For ScNbH2 (Pmmm), the biaxial strain in the (100) plane was sought at which the calculated volume per atom equals 11.87 Å³ within 0.03 Å³. All runs used PBE in VASP 6.6.1. Runs are restricted to 0, +1.2, +2.4 and +3.6 %.

The search begins at 0 %, where the result is 11.65 Å³.

It is known that stretching a crystal usually gives it more volume. With the current value too low, +1.2 % is chosen next and yields 11.86 Å³.

Since this is within the tolerance, no further runs are needed, and the search is complete after two runs.